# Dependence of the minimum direct gap of Al8Sb3As3P2 (P3m1) on strain along [0001] under uniaxial stress

A target minimum direct gap of 0.728 eV for Al8Sb3As3P2 (P3m1), within 0.009 eV, is approached by varying the strain along [0001] under uniaxial stress, with each run computed using HSE06@PBE in GPAW. All calculations were carried out on structures previously relaxed with r2SCAN. No settings other than -2.4, -1.2, 0, +1.2 and +2.4 % were available for the calculations.

The first run, at 0 %, gives 0.835 eV.

The result is too high. Since a single run does not indicate which direction to take, a further calculation at +2.4 % is made, yielding 0.910 eV.

From a straight line through the two most recent results, the target is expected at about -3.4 %. At -2.4 %, the nearest available setting, 0.732 eV is obtained.

With this value, the target of 0.728 eV is reached within the tolerance after three runs, and the search was stopped.

A complete list of the runs, in order of execution, is provided in the following table.

```
strain (%)  minimum direct gap (eV)
0                             0.835
2.4                           0.910
-2.4                          0.732
```